This section finds the biaxial strain in the (001) plane that gives ZnGeP2 (I-42d) a band gap of 1.225 eV. The tolerance is 0.010 eV. r2SCAN calculations in VASP are used. Calculations can be done at -3, -2, -1 and 0 % only.

We start at 0 %. The result is 1.443 eV.

The starting setting was at the edge of the range, and its value is too high. So the search can only move one way. Next is -2 %, with a result of 1.326 eV.

A linear estimate from the last two runs puts the target near -3.7 %. We run at -3 %, the closest setting, and get 1.218 eV.

That is close enough to 1.225 eV. No further runs are needed.